We want to find the thickness of a film with (10-10) faces at which CdTe (wurtzite) has an electron affinity of 4.125 eV, allowing 0.030 eV either way. Each run is a calculation with LDA in VASP. Before these calculations, the crystal structures had been relaxed with a different method, PBEsol. Runs are available at 4, 7.9, 11.9 and 15.9 Å and at no other settings.

To begin, we try 15.9 Å. The result is 4.380 eV. The value from the first run, made at the end of the range, is too high. The remaining settings all lie on one side, so 7.9 Å comes next. It yields 4.138 eV. That result is close enough to 4.125 eV, and we can stop.